Calculations with PBEsol in the unnamed code were run for TaN (WC type) to find the biaxial strain in the (0001) plane giving a maximum zone-centre phonon frequency without LO shift of 530.5 cm⁻¹, within 3.0 cm⁻¹. Runs were limited to -2.4, -1.2, 0, +1.2 and +2.4 %, and the answer was sought among these settings only.

Starting at 0 %, the calculation returned 554.7 cm⁻¹. The value was above the target. Since a single run gave no direction, we tried −1.2 % next, which gave 568.9 cm⁻¹.

The last two runs, joined by a straight line, pointed to about +2.0 %. The next run was therefore made at +2.4 %, the nearest available setting, and gave 523.8 cm⁻¹. With the target lying between the runs at 0 % and +2.4 %, the next setting was +1.2 %. The result was 539.7 cm⁻¹. The target of 530.5 cm⁻¹ lay between the results for +1.2 % and +2.4 %, but neither came within the tolerance. The closest was +2.4 %, with 523.8 cm⁻¹. A straight line between the two results reached the target at about +1.9 %.